**A numerical search through crystals of space group R-3m for a wanted mean nearest-neighbour distance**

Aim: a crystal among 10 crystals of space group R-3m with a mean nearest-neighbour distance of 2.26 Å, within 0.03 Å. Method: PBEsol in VASP, one candidate at a time.

The mean atomic mass is already known for each candidate:

| candidate | mean atomic mass (u) |
|---|---|
| TiCr3Cu2S8 | 42.0 |
| TiSnO4 | 38.4 |
| In4AsP3 | 78.4 |
| AgSbTe2 | 121.2 |
| CsCd4As3 | 100.9 |
| NaSbO2 | 44.2 |
| YSc2GaN4 | 38.1 |
| Pb2HN | 107.4 |
| GaInSb2 | 107.0 |
| V3Bi2 | 114.2 |

For crystals of space group R-3m, earlier results show the mean atomic mass and the mean nearest-neighbour distance mostly rising together: a higher mean atomic mass, a larger mean nearest-neighbour distance. I choose the candidates with this in mind.

I start with CsCd4As3. Its mean nearest-neighbour distance comes out as 2.79 Å.

Since the result exceeds the target, I choose TiSnO4, with a lower mean atomic mass of 38.4 u. It yields 2.12 Å.

The linear estimate points to a mean atomic mass of about 51.5 u. I take NaSbO2, whose mean atomic mass of 44.2 u is nearest among the remaining ones, and get 2.39 Å.

Linear estimate from the last two results: the target at a mean atomic mass near 41.4 u. The closest remaining candidate is TiCr3Cu2S8, with 42.0 u, and it yields 2.26 Å.

This is the crystal sought. The search is complete.